**Finding a target formation energy among crystals that contain rhodium**

The task was to find a crystal with a formation energy of -0.62 eV/atom, within 0.05 eV/atom, among 9 crystals that contain rhodium. Calculations used PBE+U in VASP 6.6.1, one crystal after another. For each candidate, the mean atomic mass was known in advance. The table gives it.

| candidate | structure | mean atomic mass (u) |
|---|---|---|
| SrCo3Rh4O12 | Im-3 | 43.40 |
| Eu2Ag7Rh3 | P2/m | 113.98 |
| LiNi2Rh3O8 | Cm | 40.07 |
| CoRh3O6 | Amm2 | 46.37 |
| CaV3Rh4O12 | Im-3 | 39.83 |
| Co2RhO4 | Cm | 40.68 |
| Eu2RhSi3 | P6/mmm | 81.85 |
| FeAgRhF6 | P4_2nm | 42.29 |
| EuRhGe | P2_13 | 109.17 |

Among crystals that contain rhodium, a higher mean atomic mass had mostly gone with a higher formation energy in earlier results. We used this to choose.

The first candidate was Co2RhO4. Its formation energy came out as -1.16 eV/atom. This was too low. We picked Eu2RhSi3, with a higher mean atomic mass of 81.85 u. The result was -0.62 eV/atom. The crystal matched the target. We stopped here.